Out of 13 crystals that contain arsenic, which one has a density of 4.41 g/cm³, within 0.08 g/cm³? We calculate density one candidate at a time with HSE06 in VASP 6.6.1. What we do know up front is the mean atomic mass of every candidate:

```
candidate     structure  mean atomic mass (u)
B8SbAsP6           Amm2                  29.3
InAsF6              R-3                  38.0
Ga2SbAs            P3m1                  84.0
Al4GaAs3P2         Imm2                  46.4
CaMg2AsP           P3m1                  38.9
Al4GaAs3P2        I-4m2                  46.4
GaInAs2          P4/mmm                  83.6
Be2SiGeAs4          I-4                  52.3
MgGeSbAs     I2_12_12_1                  73.4
Zn2Si2AsP3           C2                  44.3
Be2SiGeAsP3          P1                  35.8
Ga3As2P           I-4m2                  65.0
Ga2CdGeAs4        I-42m                  78.0
```

For crystals that contain arsenic, a higher mean atomic mass has mostly gone with a higher density in earlier results, so that's a useful guide here.

We start with Al4GaAs3P2 (I-4m2), and its density comes out at 3.53 g/cm³. Too low. Next is MgGeSbAs, whose mean atomic mass is higher at 73.4 u, and it gives 4.39 g/cm³. So this is the crystal we were looking for.